The question is at which biaxial strain in the (0001) plane the minimum direct gap of ScTlS2 (P6_3/mmc) equals 1.32 eV, to within 0.01 eV. It is answered by LDA calculations carried out in CP2K. Runs are available only at the following settings: -1, 0, +1 and +2 %.

The initial calculation at 0 % yields 1.48 eV.

The value is too high, and the direction of change is not yet known. A second run at +1 % gives 1.40 eV.

A straight line through the two most recent results crosses the target at approximately +2.0 %. Calculated at +2 %: 1.32 eV.

The search is terminated: the tolerance is satisfied after three runs.